The biaxial strain in the (100) plane at which Cd4Te3Se (Cm) reaches the density I was after

Using PW91 in SIESTA, I looked for the biaxial strain in the (100) plane at which the density of Cd4Te3Se (Cm) equals 5.64 g/cm³ to within 0.02 g/cm³. The settings available to me were limited to -2.4, -1.2, 0, +1.2 and +2.4 %.

My first run, at 0 %, gives 5.47 g/cm³.

So far the value was too low. It is well established that stretching a crystal usually lowers its density, so the next setting to try was -2.4 %, and it gave 5.63 g/cm³. This falls within the tolerance, and I stopped there.